# Finding the strain along [0001] under uniaxial stress that gives La2SO2 (P-3m1) its target minimum direct gap

At which strain along [0001] under uniaxial stress does the minimum direct gap of La2SO2 (P-3m1) hit 4.992 eV, within 0.020 eV? We find out by running HSE06@PBE calculations in GPAW. Before these calculations, the structures were relaxed with a different method, PBEsol. The choice is restricted to the settings we can actually run, which are -2.4, -1.2, 0, +1.2 and +2.4 %.

Starting point: 0 %, which gives 4.844 eV. Since the result is too low and a single run gives no direction, we add a run at +2.4 %, which gives 4.677 eV. A linear estimate from the last two points puts the target near -2.1 %, so we run the closest setting, -2.4 %, and get 5.002 eV. Close enough to the target of 4.992 eV, so we are done after three runs.